At which pressure does VMoSi3Ge (Amm2) have a lattice parameter a of 4.5039 Å? Tolerance 0.0020 Å. Runs use r2SCAN in GPAW. We can compute at 0, 1.5, 3 and 4.5 GPa and at no other settings.

Initial setting 0 GPa. Got 4.5302 Å.

So far the value is too high. We know that pressure usually shortens the lattice parameters. That points to 3 GPa, which gives 4.5052 Å. This meets the target of 4.5039 Å. Done after two runs.